Goal: a minimum direct gap of 4.37 eV for AlH3 (R-3c), within 0.03 eV, by choosing the biaxial strain in the (10-10) plane. Method: PBE0, run in VASP. Before these calculations, all structures had been relaxed with PBEsol. Only the settings -1, 0, +1 and +2 % are open to us.

The starting point is 0 %. There the value is 4.60 eV. This value is too high. One run does not show which way to go. So a second run is made at -1 %, and it gives 4.76 eV.

Draw a straight line through the last two results. It meets the target near +1.4 %. We run the nearest setting, +1 %, and get 4.38 eV. That result is close enough to the target of 4.37 eV. The search stops here.